For MgZnO2 (C2/m), the strain along [010] under uniaxial stress is varied until the density comes within 0.004 g/cm³ of 5.385 g/cm³, with each setting calculated in LAMMPS at the rigid-ion Morse level. No setting other than 0, +1, +2 and +3 % can be used in a run.

The first run is made at +3 % and gives 5.356 g/cm³. The next setting is +1 %, since the value so far is too low and stretching a crystal usually lowers its density. The run with +1 % returns 5.411 g/cm³.

A linear estimate places the target at about +1.9 %. Since +2 % is the nearest setting available, the next run is made there, with a result of 5.384 g/cm³. The search therefore ends, the target of 5.385 g/cm³ having been reached within the tolerance after three runs.